## Picking a crystal by electron affinity among sheets that contain bismuth

The goal is to find, among 16 sheets that contain bismuth, a crystal whose electron affinity is 4.46 eV to within 0.06 eV. The electron affinity was computed with PBE+D3(BJ) in VASP, candidate by candidate.

For each candidate, the mean nearest-neighbour distance is already available from earlier calculations:

| candidate | form | mean nearest-neighbour distance (Å) |
|---|---|---|
| BiSb3Te6 | 3 layers | 3.03 |
| BiSbS3 | 3 layers | 2.73 |
| Bi2SbAsTe5Se | single layer | 2.94 |
| InBiTeSe2 | single layer | 2.85 |
| YBiI6 | single layer | 3.04 |
| Bi2Sb2Te3Se3 | 2 layers | 2.93 |
| Bi2Se2S | 2 layers | 2.88 |
| BiAsN2F2 | 2 layers | 1.83 |
| BiI3 | 3 layers | 3.09 |
| Bi2Sb4Te3Se6 | 2 layers | 2.87 |
| MnBiSbTe4 | 2 layers | 2.95 |
| Bi2Sb4Te7Se2 | 2 layers | 3.00 |
| Bi4Sb2Te9 | single layer | 3.05 |
| Bi4Se3S3 | 2 layers | 2.81 |
| Bi4Se5S | single layer | 2.88 |
| Bi5SbTe9 | 2 layers | 3.07 |

For sheets that contain bismuth, earlier results suggest that those with a larger mean nearest-neighbour distance mostly have a smaller electron affinity. That helps narrow down which candidate to try. The first candidate is BiI3, and its electron affinity comes out at 3.94 eV. That's too low, so next is a crystal with a smaller mean nearest-neighbour distance: Bi4Se3S3, at 2.81 Å. It gives 5.17 eV. Drawing a straight line through the previous two points, the target should be near a mean nearest-neighbour distance of 2.97 Å. The nearest remaining candidate is MnBiSbTe4, at 2.95 Å, which gives 4.08 eV. Too low. Moving to a smaller mean nearest-neighbour distance, the next candidate is InBiTeSe2 (2.85 Å), which gives 4.83 eV. Since the result is above the target, I picked a crystal with a larger mean nearest-neighbour distance, Bi2SbAsTe5Se with 2.94 Å, and got 4.46 eV. This one meets the target of 4.46 eV, so the search ends here after five runs.